The goal here is to find, among 12 crystals of space group Pmmm that contain silicon, one with a formation energy of -0.5450 eV/atom, within 0.0200 eV/atom. Candidates were calculated one after another with PBEsol in VASP.

For reference, here is the volume per atom of every candidate, taken from previous calculations.

| candidate | volume per atom (Å³) |
|---|---|
| Ti2Nb2PdSi3 | 14.791 |
| CsLaSi4 | 27.070 |
| Si3SnSe8 | 22.626 |
| ZrSiGe2O8 | 10.104 |
| Co2PdRuSi8 | 13.784 |
| ZrTi2VSi2Ge2 | 15.245 |
| RbLaSi4 | 25.940 |
| TaCoSi2 | 12.941 |
| KLaSi4 | 24.462 |
| Co3NiSi8 | 12.566 |
| K6SiTe | 54.102 |
| NaLaSi4 | 20.713 |

Within crystals of space group Pmmm that contain silicon, the volume per atom and the formation energy have mostly risen together in earlier results: a larger volume per atom, a higher formation energy. That helps decide where to look.

The search begins with ZrSiGe2O8, which gives -2.2954 eV/atom. Since the value is too low, the next candidate should have a larger volume per atom. That is K6SiTe, at 54.102 Å³, and it yields -0.1837 eV/atom. Since the value is too high, the next candidate should have a smaller volume per atom. That is CsLaSi4, at 27.070 Å³, and it yields -0.2622 eV/atom. The result lies above the target. We therefore moved to a smaller volume per atom and tried NaLaSi4 (20.713 Å³), which gives -0.2591 eV/atom. Contrary to the rule of thumb, NaLaSi4 took the value further from the target. The volume per atom is evidently not the only factor, so the search carries on. Since the value is too high, the next candidate should have a smaller volume per atom. That is Ti2Nb2PdSi3, at 14.791 Å³, and it yields -0.5498 eV/atom. That settles it. This crystal is the one looked for, after five runs in total.